Among 12 crystals that contain silicon, we look for a maximum zone-centre phonon frequency without LO shift of 499.8 cm⁻¹, within 20.0 cm⁻¹. Calculations with PET-OMat-S in UPET 0.3.1 handle one candidate at a time. Earlier calculations already give the mean nearest-neighbour distance of each candidate. The table below lists them.

| candidate | structure | mean nearest-neighbour distance (Å) |
|---|---|---|
| TiCrSiC3 | P3m1 | 1.9272 |
| CoPd3Si8 | Cmmm | 2.3937 |
| HfTaSi | Pnma | 2.6529 |
| Si5Ge | I-4m2 | 2.3786 |
| InPt5Si | P4/mmm | 2.5695 |
| Ni3Si | Cu3Au type | 2.4748 |
| Ni2PdRu2Si10 | R3m | 2.3891 |
| ZrSiC2 | R3m | 1.9893 |
| Si5GeSb8 | Pm | 2.6609 |
| HfSiGe | F222 | 2.6846 |
| Si7Ge3Sn4 | Imm2 | 2.4947 |
| Pt2SiGe | P2_1 | 2.4675 |

Earlier results for crystals that contain silicon show a pattern. Those with a larger mean nearest-neighbour distance mostly have a lower maximum zone-centre phonon frequency without LO shift. That helps steer the search.

The search opens with CoPd3Si8. Its maximum zone-centre phonon frequency without LO shift is 343.0 cm⁻¹.

This is below the target. A candidate with a smaller mean nearest-neighbour distance should help, and ZrSiC2 has one, at 1.9893 Å. Its result is 749.1 cm⁻¹.

This is above the target. A candidate with a larger mean nearest-neighbour distance should help, and Si5Ge has one, at 2.3786 Å. Its result is 490.9 cm⁻¹.

That result is close enough to the target of 499.8 cm⁻¹. The search ends with this crystal.